# Matching a set Poisson's ratio for GaInP2 (P-4m2) by varying the biaxial strain in the (001) plane

The Poisson's ratio of GaInP2 (P-4m2) is calculated at several values of biaxial strain in the (001) plane with PBEsol in Quantum ESPRESSO, until it reaches 0.284 to within 0.002. Results can only be obtained for -1.5, 0, +1.5 and +3 %.

The first run, at 0 %, gives 0.273.

This is too low, and a single run does not show which way to move, so a second run is made at +1.5 %. It gives 0.261.

A linear estimate from the last two runs puts the target at roughly −1.4 %. The closest setting available is −1.5 %, and it gives 0.285.

That is close enough to the target of 0.284, and the search stops after three runs.